The question is simple to state: what biaxial strain in the (001) plane gives Ti4Si3Ge (P2/m) a density of 4.738 g/cm³, to within 0.005 g/cm³? Calculations with PBE in GPAW 26.7.0 provide the answer. The settings at which I am able to carry out runs are -1, -0.5, 0, +0.5 and +1 %.

I start with a run at 0 % and obtain 4.785 g/cm³.
My result is too high at this point. Since stretching a crystal usually lowers its density, the next setting should be +0.5 %. It gives 4.760 g/cm³.
From the last two runs, a straight line suggests about +0.94 %. I take +1 %, the nearest available setting, which gives 4.735 g/cm³.
This is within the tolerance, so the search ends here.